### Mg7PbTe2Se6 (Amm2): matching a target transverse strain by adjusting the strain along [001] under uniaxial stress

This search asks which strain along [001] under uniaxial stress gives Mg7PbTe2Se6 (Amm2) a transverse strain of 0.469 %, within 0.100 %. The calculations are done with PBE+D3(BJ) in SIESTA 5.4.2. Runs can be done at -2.4, -1.2, +1.2 and +2.4 %, but not at any setting in between or beyond.

A first calculation at -2.4 % yields 1.051 %. So far the value is too high. Since a crystal that is stretched in one direction usually shrinks across it, the next setting to try is -1.2 %, which gives 0.534 %. This lies within the tolerance, and we stop here after two runs.